**On the biaxial strain in the (001) plane at which Al2O3 (C2/m) attains a set minimum direct gap**

The search concerns Al2O3 (C2/m): which biaxial strain in the (001) plane gives a minimum direct gap of 4.98 eV, within 0.02 eV? It is carried out with PBEsol in VASP 6.6.1. Runs are restricted to the settings -3, -2, -1 and 0 %.

The search begins at 0 %, which gives 4.83 eV. The result from the first run, made at one end of the settings, is too low. The search is thus confined to one side, and -2 % follows. The value obtained is 5.10 eV.

A straight line through the two latest results meets the target at about -1.1 %. The setting -1 % is taken as nearest and gives 4.98 eV. The target of 4.98 eV is met within the tolerance. The search is complete after three runs.